Tuning the lattice parameter c of InAgPCl (P-6m2) by pressure

For InAgPCl (P-6m2), I need the pressure that brings the lattice parameter c to 5.3749 Å, within 0.0080 Å. The runs use SCAN in VASP 6.6.1. I have no settings other than 0, 2, 4 and 6 GPa to work with.

The first run, at 4 GPa, gives 5.4170 Å. The value so far is too high. Since pressure usually shortens the lattice parameters, I moved to 6 GPa, which gave 5.3759 Å. That meets the target of 5.3749 Å, and I end the search.